## Finding the pressure that gives PbTiO3 (P4mm) its target minimum direct gap

This memo tracks a search: for PbTiO3 (P4mm), what pressure brings the minimum direct gap to 1.17 eV within 0.08 eV? Each run uses r2SCAN in the unnamed plane-wave code. The settings available for runs are -2, -1, 0, 3, 7, 15, 30, 75 and 100 GPa, and only those.

First up is 0 GPa, giving 3.16 eV. That is too high, and one run does not show which way to move, so the second run goes at 30 GPa. It gives 1.71 eV. The last step went the right way but not far enough, so we go further, to 75 GPa. It gives 1.33 eV. A straight line through the last two runs reaches the target at about 93.9 GPa. The nearest available setting is 100 GPa, which gives 1.13 eV. Good enough: it is inside the tolerance band around 1.17 eV, so no further runs are needed.

The runs described above are gathered in the following table, listed in the order they were run.

```
pressure (GPa)  minimum direct gap (eV)
0                                  3.16
30                                 1.71
75                                 1.33
100                                1.13
```